At which strain along [1-100] under uniaxial stress does the band gap of Ba3Nb2O8 (R-3m) come to 5.175 eV, within 0.004 eV? Runs with r2SCAN in VASP were made to find out. The set of settings was fixed in advance at 0, +1.5, +3 and +4.5 %, so runs could be made at these values only.

The first run, at 0 %, gave 5.264 eV. After the first run at an extreme setting gave a value that was too high, the search was limited to settings on one side. The result for +1.5 % was 5.236 eV.

From the last two runs, a linear estimate pointed to about +4.8 %. At +4.5 %, the nearest setting available, the result was 5.176 eV. That met the target of 5.175 eV within the tolerance, so the search stopped.